A crystal with a density of 4.46 g/cm³ (tolerance 0.20 g/cm³) is sought among 13 crystals that contain sulfur. Each candidate is calculated in turn, using MACE-MPA-0 in MACE.

Already available for all candidates is the mean atomic mass:

```
candidate      structure  mean atomic mass (u)
TaSnS2          P6_3/mmc                 90.94
BeSO4                I-4                 17.51
Tl9SbAs2S9          P3m1                114.26
Ag2S        antifluorite                 82.60
Li4SO             P4/mmm                 12.64
CdHg2S3             Imm2                101.63
VCuSO2            P4/mmm                 35.71
SrZrSO2           P4/mmm                 48.58
ScRhS       half-Heusler                 59.98
Na2Li2SO            R-3m                 17.99
KYS2                R-3m                 48.03
Cd3Se2S            I-4m2                 87.87
MgPbS2             P-4m2                 73.91
```

Among crystals that contain sulfur, earlier results indicate that a higher mean atomic mass mostly goes with a higher density. The choice of candidates was guided by this. First run, Ag2S: density 6.76 g/cm³. To bring the value down, VCuSO2 is calculated (mean atomic mass 35.71 u, lower): 4.24 g/cm³. The target corresponds, by a straight line through the two latest results, to a mean atomic mass of about 39.80 u. KYS2 is closest at 48.03 u. It gives 3.03 g/cm³. KYS2 does not follow the rule of thumb: its result moved away from the target. Factors besides the mean atomic mass matter. Search continued. To raise the value, ScRhS is calculated (mean atomic mass 59.98 u, higher): 5.49 g/cm³. From a straight line through the latest two points, a mean atomic mass of about 54.98 u is expected. SrZrSO2 (48.58 u) is calculated next: 4.45 g/cm³. With this result the search ends, since this crystal is the one being looked for.